Out of 13 crystals that contain hafnium we seek one whose shear modulus is 146 GPa to within 3 GPa, computing the shear modulus for one candidate at a time with PET-OMat-S in UPET.

Before the search starts, the formation energy of the candidates is already available from earlier calculations. The values are collected here.

| candidate | structure | formation energy (eV/atom) |
|---|---|---|
| Zr2HfVN4 | C2/m | -1.5877 |
| Zr3HfNb2C3N3 | Pm | -1.2600 |
| ZrHf2W3N6 | P-6 | -1.0813 |
| HfWSi2Ge2 | C2 | -0.2265 |
| Hf3InN4 | Pm-3m | -1.1703 |
| HfNiGe | half-Heusler | -0.7380 |
| HfTiCrN3 | I4mm | -1.3411 |
| Zr3Hf2C5 | R-3m | -0.9503 |
| HfV3Si4 | Pm | -0.4728 |
| Hf3Co3SiGe2 | P-6 | -0.6827 |
| HfCu3 | P6_3/mmc | 0.0126 |
| Zr2Hf2VN5 | R-3m | -1.6480 |
| Hf3V2CN4 | R3m | -1.3211 |

Earlier results for crystals that contain hafnium show that those with a higher formation energy mostly have a lower shear modulus. This guides the choice of the next candidate.

1. We start with HfV3Si4. Its shear modulus comes out as 90 GPa.
2. Because the last result falls short of the target, Zr3HfNb2C3N3 is taken next for its lower formation energy of -1.2600 eV/atom. Its result is 149 GPa.

This crystal is the one that was looked for, so the search ends here.